The aim is to find the biaxial strain in the (100) plane at which the density of Si3GeO8 (C2/m) reaches 4.76 g/cm³, within 0.01 g/cm³. Calculations with PET-OMAD-S in UPET 0.3.1 are used to answer this. At settings other than -1, 0, +1 and +2 %, no runs could be done.

At 0 %, the first calculation gives 4.79 g/cm³. Up to this point the value was too high. It is known that stretching a crystal usually lowers its density, so the search moved to +2 % and obtained 4.68 g/cm³. The last two runs give a linear estimate of about +0.5 %. The nearest setting to this is +1 %, where the result is 4.74 g/cm³. The search ended without a match. Between the adjacent settings 0 % and +1 % the result passes 4.76 g/cm³, but neither setting is within the tolerance. The best is +1 %, with 4.74 g/cm³, and a straight line between the two points reaches the target at about +0.6 %.

The complete set of runs, in the order in which they were made, is shown in the table below.

```
strain (%)  density (g/cm³)
0                      4.79
2                      4.68
1                      4.74
```